Adjusting biaxial strain in the (0001) plane to reach a set density for Mo4Te3Se4S (P3m1)

This section looks for the biaxial strain in the (0001) plane at which the density of Mo4Te3Se4S (P3m1) is 7.290 g/cm³, within 0.020 g/cm³. All runs use PBE+D3(BJ) in GPAW 26.7.0. The accessible settings are limited to 0, +1, +2 and +3 %, and no intermediate values can be run.

The search starts at 0 %, which gives 7.395 g/cm³. So far the result is too high, and stretching a crystal usually lowers its density. This points to +2 % as the next setting, which yields 7.171 g/cm³. Drawing a straight line through the last two results points to about +0.9 %. At +1 %, the nearest setting available, the result is 7.279 g/cm³. That result lies within the tolerance, so the search stops here after three runs.